One candidate at a time, calculations with MACE-MPA-0 in MACE determine the elastic constant C11 until one of 10 crystals of three elements gives 326 GPa within 10 GPa.

Earlier calculations provide the volume per atom of every candidate. The table shows these values.

```
candidate              volume per atom (Å³)
Ba3PbS4 (Pm-3m)                      31.989
MgZn5Se6 (P3m1)                      24.321
La2CdS4 (spinel)                     29.263
Y2Sc3N5 (I4/mmm)                     12.955
Ni4Sb3S5 (R3)                        17.081
IrMoSi (half-Heusler)                16.802
HfTaGe2 (P4/mmm)                     18.699
MgCr2Se4 (spinel)                    22.380
Co3CuAg2 (P3m1)                      13.698
Li6NCl3 (P-3m1)                      14.317
```

Earlier results for crystals of three elements show that those with a larger volume per atom mostly have a lower elastic constant C11. This guides the choice of candidates. A calculation for Li6NCl3, the first candidate, gives an elastic constant C11 of 77 GPa. That is too low, so the next candidate has a smaller volume per atom: Y2Sc3N5, with a volume per atom of 12.955 Å³. It gives 380 GPa. The last two results, joined by a straight line, point to a volume per atom of about 13.198 Å³. Co3CuAg2 (13.698 Å³) lies nearest and gives 225 GPa. After three runs, the search stops with no crystal found. The results and the guiding rule give the wanted crystal a volume per atom between 12.955 Å³ and 13.698 Å³, yet none of the untried candidates lies there. Y2Sc3N5 comes closest, with 380 GPa.